## Finding a target transverse speed of sound within crystals of four elements

The search covers 15 crystals of four elements. Goal: a transverse speed of sound of 1.8 km/s, within 0.1 km/s. Each candidate is run separately with Stillinger-Weber in LAMMPS 22 Jul 2025.

For all candidates, the mean atomic mass is available beforehand:

```
candidate     structure  mean atomic mass (u)
Cd2Hg3Te3Se2       Imm2                136.73
Zn3HgTe2S2         P3m1                 89.51
Zn4Hg5Te6S3          P1                118.12
Zn7HgTe2S6         P3m1                 69.11
Zn2Hg2Se3S           Pm                100.11
Zn6Te2SeS3         Pmm2                 68.55
Zn3HgTe2Se2        Pmm2                101.23
Zn2Cd2Se3S           Pm                 78.07
Hg4TeSeS2            P1                134.13
Zn5HgTe3Se3        P3m1                 95.60
Cd3HgTe3S            Pm                119.08
Zn2CdHg2Te5        Imm2                128.23
Cd6Te3Se2S           Pm                103.94
ZnCd2TeS2          Imm2                 80.32
Zn5CdSe3S3           Cm                 64.37
```

For crystals of four elements, a higher mean atomic mass has mostly come with a lower transverse speed of sound in earlier results, and the choice uses this.

A first run on Zn5CdSe3S3 returns a transverse speed of sound of 2.7 km/s.

The last result is above the target, so the search moves to a higher mean atomic mass. Cd3HgTe3S, with 119.08 u, gives 1.8 km/s.

With this result, the crystal sought is identified.